The biaxial strain in the (0001) plane at which MnNiAs2 (P-3m1) has a Fermi velocity of 4.785 ×10⁵ m/s (tolerance 0.004 ×10⁵ m/s) is determined from a series of optB88-vdW calculations with SIESTA 5.4.2. Structures: relaxed with PBE prior to the calculations reported here. Calculations are available only at -3.6, -2.4, -1.2 and 0 %.

At 0 %, the calculation yields 4.649 ×10⁵ m/s. The value from the first run, taken at the outermost setting, was too low. This left one side of the range open, and -2.4 % was tried next, with the result 4.774 ×10⁵ m/s. The last step went in the right direction but not far enough. The next run, at -3.6 %, gives 4.793 ×10⁵ m/s. Between the adjacent settings -3.6 % and -2.4 % the result passes the target 4.785 ×10⁵ m/s, but neither value is within the tolerance. The nearest result belongs to -3.6 % and is 4.793 ×10⁵ m/s. Interpolating linearly, the target would be reached at about -3.1 %.